We have 17 crystals of three elements, and we want to find one with a volume per atom of 28.947 Å³, within 0.700 Å³. The volume per atom is calculated with PET-OMAD-S in UPET, one candidate at a time. Before we start, it helps to look at the known mean atomic mass of each candidate, listed below.

| candidate | mean atomic mass (u) |
|---|---|
| HgPbTe2 (R-3m) | 165.75 |
| In5Sb2P3 (I-4m2) | 91.05 |
| TaGaC2 (P3m1) | 68.67 |
| Ti6Ga2B (P-62m) | 48.61 |
| Al2SbAs (P-3m1) | 62.66 |
| Cd4CCl4 (I4/mmm) | 67.05 |
| LiTi2N3 (Cmcm) | 24.12 |
| ZrNbV4 (Cm) | 64.65 |
| SrYPb6 (Fm-3m) | 177.47 |
| BaCaS2 (P4/mmm) | 60.38 |
| Li2CdPt (F-43m) | 80.34 |
| LiMg2Zn (Heusler) | 30.23 |
| CdPt2Sn (P-6m2) | 155.32 |
| TaInO4 (I4_1/amd) | 59.96 |
| HfTiSi2 (P2_1/m) | 70.63 |
| CdGeN2 (R3m) | 53.26 |
| NbAu3Se4 (P-43m) | 124.96 |

Earlier calculations on crystals of three elements show a trend that guides our choice: crystals of this kind with a higher mean atomic mass mostly have a larger volume per atom.

To begin, we calculate TaGaC2 and obtain a volume per atom of 13.381 Å³. Too low. So the next pick has a higher mean atomic mass. SrYPb6, with 177.47 u, gives 28.915 Å³. That is within the tolerance, which means we have found the crystal we wanted.